In this exercise, the longitudinal speed of sound of 12 crystals that contain nickel is calculated one candidate at a time, using MACE-MPA-0 in MACE, until one comes within 0.1 km/s of 5.2 km/s. The table below lists the mean atomic mass of each candidate, which is already known.

| candidate | structure | mean atomic mass (u) |
|---|---|---|
| Ni3Pt | Cu3Au type | 93 |
| MnCo5Ni2 | I4/mmm | 58 |
| Fe3NiPdPt | Amm2 | 88 |
| NiPdSi | P3m1 | 64 |
| NiCu2Sn | Pm | 76 |
| Co2NiCu3 | P-3m1 | 61 |
| CoNiRuSi6 | Imm2 | 43 |
| MnNi5 | Cmmm | 58 |
| Ni3RuSi8 | Cmmm | 42 |
| SrCaZn5Ni5 | Cmm2 | 62 |
| CoNiPt2 | Pmm2 | 127 |
| Ni3Sn2Sb2 | Cm | 94 |

Previous work on crystals that contain nickel shows that a higher mean atomic mass mostly comes with a lower longitudinal speed of sound, which gives us a sensible order in which to try the candidates.

For Ni3Sn2Sb2, the first candidate, the calculated longitudinal speed of sound is 4.3 km/s.

This is too low, so the next candidate should have a lower mean atomic mass: NiPdSi, with 64 u. It gives 5.0 km/s.

Since the value is too low, we try MnCo5Ni2, whose mean atomic mass is lower at 58 u. The result is 6.1 km/s.

From a straight line through the two most recent results, we need a mean atomic mass of about 63 u. SrCaZn5Ni5, with 62 u, is the closest of the remaining candidates and gives 4.5 km/s.

Too low. A lower mean atomic mass should help, so Co2NiCu3 is next, with a mean atomic mass of 61 u. It gives 5.2 km/s.

As this falls within the tolerance, the search ends with this crystal, after five runs in total.